The target is a mean nearest-neighbour distance of 2.6143 Å for CdHgTeS (P3m1). A deviation of up to 0.0005 Å is acceptable. We change the biaxial strain in the (11-20) plane and calculate with PBEsol in VASP. Keep in mind that only a few settings are available. They are 0, +0.5, +1 and +1.5 %.

We begin at +1 %. The first run gives 2.6204 Å.

The current value is too high. Here the physics helps, since stretching a crystal usually moves its atoms apart. The next setting is therefore +0.5 %. It gives 2.6171 Å.

A straight line through the two latest points crosses the target at roughly +0.08 %. So we go to 0 %, the nearest setting. This gives 2.6145 Å.

This value lies within the tolerance. The search ends after three runs.